Calculations with PBEsol in Quantum ESPRESSO 7.5 were performed for one candidate at a time, to identify which of 9 films with (100) faces that contain iron has a net spin moment per atom of 2.09 μB within 0.07 μB. The candidates and their mean nearest-neighbour distances, as obtained in earlier calculations, are as follows.

```
candidate	crystal structure	film	mean nearest-neighbour distance (Å)
FeNi3(100)	I4/mmm	3.5 Å	2.3723
MnFe3Co(100)	–	11 Å, Mn at the surface	2.4076
MgFeF4(100)	Cmmm	10.0 Å	1.9769
Fe2Co5(100)	C2/m	8.1 Å	2.3718
SrFe2O3(100)	Cmmm	5.8 Å	1.9967
MnFe6(100)	C2/m	13.1 Å	2.3970
Mn2FeSn(100)	Ama2	4.2 Å	2.5209
Al2Fe3Si3(100)	P-1	8.4 Å	2.2951
FeCo2WP2(100)	Pmn2_1	3.6 Å	2.2761
```

For films with (100) faces that contain iron, earlier results indicate that the net spin moment per atom tends to be larger when the mean nearest-neighbour distance is larger. This was used to select the next candidate.

The first candidate is MnFe3Co(100), with a net spin moment per atom of 2.51 μB. The value lies above the target. Al2Fe3Si3(100), whose mean nearest-neighbour distance is smaller at 2.2951 Å, was calculated next and gives 0.22 μB. Linear estimate: a mean nearest-neighbour distance of about 2.3870 Å. Nearest remaining candidate: MnFe6(100), with 2.3970 Å. Result: 2.12 μB. MnFe6(100) meets the target with 2.12 μB, after three runs.